For ZrAg (P4/nmm), the aim is a density of 8.08 g/cm³ within 0.01 g/cm³, reached by varying the strain along [110] under uniaxial stress. The runs use PET-MAD-S 1.6 in UPET 0.3.1. Calculations are available only at the settings 0, +1.2, +2.4 and +3.6 %.

At 0 %, the initial run gives 8.22 g/cm³. It is known that stretching a crystal usually lowers its density. As the result so far is too high, the search moves to +2.4 %, where the value is 8.13 g/cm³. The last two runs, joined by a straight line, point to roughly +3.7 %. At +3.6 %, the closest setting that can be used, the result is 8.08 g/cm³. The result therefore matches the target of 8.08 g/cm³ within the tolerance, and no further runs are needed.